## Protocol: the pressure needed for a target maximum atomic spin moment of Mn2SeS (P-6m2)

I want to find the pressure at which Mn2SeS (P-6m2) has a maximum atomic spin moment of 2.96 μB, within 0.08 μB. For this, I run PBEsol calculations in SIESTA 5.4.2. The set of settings I can compute is fixed to 0, 5, 10, 15 and 20 GPa, and no other setting can be checked.

My first calculation is at 0 GPa, with a result of 3.69 μB. Because the starting setting was already at the edge of the range and its result was too high, the search can only move in one direction. I take 5 GPa and obtain 2.92 μB. That meets the target of 2.96 μB within the tolerance, and the search ends after two runs.